This section determines the thickness of a film with (001) faces for which Mg2ZnO3 (Immm) attains an ionisation energy of 4.382 eV, to within 0.002 eV, using PBEsol calculations in Quantum ESPRESSO. Only the settings 4.5, 9, 13.5 and 17.9 Å are available for the runs.

Starting at 4.5 Å, the calculation returns 3.901 eV.

With the first run at an extreme setting and its value too low, all remaining choices lay on one side. Of these, 13.5 Å was taken next. Its result was 4.382 eV.

This is close enough to the target to end the search, which took two runs in total.